The aim is to find the strain along [0001] under uniaxial stress at which the volume per atom of Bi3Sb2Te5 (R-3m) equals 30.955 Å³ to within 0.020 Å³. I use PET-OMAD-S calculations carried out with UPET. The settings available to me were -1, 0, +1 and +2 %, and I have no results in between.

I start at 0 % and obtain 31.069 Å³.

At this point my result was too high. It is known that stretching a crystal usually gives it more volume, so the next setting I chose was -1 %, and it yielded 30.945 Å³.

This is close enough to 30.955 Å³ to meet the tolerance, and I stopped there.

Between the runs, interpolation gives about -0.92 % as the setting for exactly 30.955 Å³.